We want to find, among 15 crystals of space group P2_13, one with a maximum zone-centre phonon frequency without LO shift of 230.97 cm⁻¹ give or take 10.00 cm⁻¹. Each candidate is calculated in turn using VASP with PBEsol.

From earlier calculations, the volume per atom of every candidate is already known:

```
candidate	volume per atom (Å³)
NiSi	11.2
AlCu	13.3
IrSbTe	21.9
GaPd	14.5
ReSi	13.5
NaO3F	12.0
PtSi	14.7
RuSi	12.9
RuGe	14.1
PtBiSe	22.3
SnSO	15.7
GaAu	17.5
CaPt	20.9
GaRh	13.9
NiAsS	14.7
```

In earlier results for crystals of space group P2_13, the maximum zone-centre phonon frequency without LO shift was mostly lower where the volume per atom was larger. We use that to pick the next candidate.

The first candidate is PtSi, and its maximum zone-centre phonon frequency without LO shift comes out at 308.26 cm⁻¹.

That is too high, so we move to a crystal with a larger volume per atom: SnSO, at 15.7 Å³. It gives 517.43 cm⁻¹.

The result for SnSO moved away from the target, against the rule of thumb, so volume per atom is clearly not the only thing that matters. We need to come down, so we try CaPt, whose volume per atom of 20.9 Å³ is larger. The calculation gives 227.70 cm⁻¹.

The result lies within the tolerance, which makes this crystal the answer.